**Search over isotropic strain for the minimum direct gap of BN (wurtzite)**

BN (wurtzite): the isotropic strain that gives a minimum direct gap of 8.38 eV within 0.02 eV is sought. Each run uses PBEsol in the unnamed plane-wave code. The grid of settings is fixed at -3, -2.4, -1.8, -1.2, -0.6 and 0 %, so every run has to use one of these.

Starting at -1.8 %: 8.47 eV.

Too high, and the direction is not yet known. Second run at -1.2 %: 8.38 eV.

Close enough to the target of 8.38 eV. Search finished.